### Searching crystals of four elements for a wanted effective hole mass

We search 9 crystals of four elements for an effective hole mass of 1.74 mₑ. The tolerance is 0.06 mₑ. Candidates are calculated one at a time with r2SCAN in VASP. The band gap of every candidate is known from earlier calculations. Here they are.

```
candidate   structure  band gap (eV)
KNaH2Se2           Pm          3.034
GaCd2AgS4      Pmn2_1          1.563
In4CdP4S          R3m          0.918
ZrHfGe2O8          Pm          4.455
LiYTi2O6       Pmn2_1          3.283
Cd5Hg3SeS7       P3m1          0.446
CsPbICl2       P4/mmm          1.895
Li2TaNbO6        P4/m          2.485
LiScAg2Cl6      Fm-3m          2.192
```

Earlier results on crystals of four elements help here. Where the band gap is larger, the effective hole mass is mostly larger. The next candidate is chosen on this basis.

First candidate: LiScAg2Cl6, with an effective hole mass of 1.37 mₑ. The result is too low. KNaH2Se2 has a larger band gap, namely 3.034 eV. It comes out at 0.81 mₑ. The rule of thumb does not hold for KNaH2Se2. Its result moved away from the target. Clearly, the band gap is not the only factor. We are below the target. We pick a crystal with a larger band gap. That is ZrHfGe2O8, with 4.455 eV, and it gives 2.36 mₑ. The last result is too high. So the next candidate has a smaller band gap: LiYTi2O6, at 3.283 eV. It gives 1.76 mₑ. The target was 1.74 mₑ. This crystal meets it, so the search stops here.